Choosing the biaxial strain in its plane at which ReMoSe4 (single layer) attains a required film height

We want the biaxial strain in its plane at which ReMoSe4 (single layer) has a film height of 3.43 Å, within 0.01 Å. To find it, runs are made with PET-OMat-S in UPET 0.3.1. A run may be requested at -1.5, -0.75, 0, +0.75 and +1.5 %, but not at any other setting.

Starting at 0 %, we obtain 3.38 Å. The result falls short of the target, but it does not tell us which way to go. A second run at +0.75 % gives 3.35 Å. From the last two runs, a linear estimate places the target near -1.25 %. The run at -1.5 %, the nearest available, yields 3.43 Å. The value lies inside the tolerance, so the search finishes with three runs.